**Crystals that contain gallium with a chosen formation energy**

Here we look for a crystal among 12 crystals that contain gallium with a formation energy of -1.20 eV/atom, within 0.04 eV/atom, calculating the formation energy with PBEsol in VASP 6.6.1 candidate by candidate. To guide the choice, the mean atomic mass is known for all candidates:

| candidate | structure | mean atomic mass (u) |
|---|---|---|
| ScVGa2 | Pmmm | 59 |
| GaAu5 | R32 | 176 |
| Al5Ga3N8 | Pm | 29 |
| Mg2GaAgSe2S2 | Pmn2_1 | 56 |
| GaInSbP3 | P3m1 | 67 |
| GaAuSnS4 | I-4 | 73 |
| GaPbBiTe4 | I-4m2 | 142 |
| GaBiTe2H2 | Pmm2 | 89 |
| CaGaN | P4/nmm | 41 |
| ScGaIn4N6 | Cm | 55 |
| Al2GaInAs3P | Amm2 | 62 |
| Ga4As3P | Cm | 67 |

In earlier results for crystals that contain gallium, the ones with a higher mean atomic mass mostly had a higher formation energy as well. This serves as a guide for the search.

The first candidate is ScVGa2, and its formation energy comes out as -0.37 eV/atom. Since the result is above the target, a crystal with a lower mean atomic mass comes next. Al5Ga3N8, at 29 u, gives -1.18 eV/atom. This is the crystal that was being looked for, so the search ends here.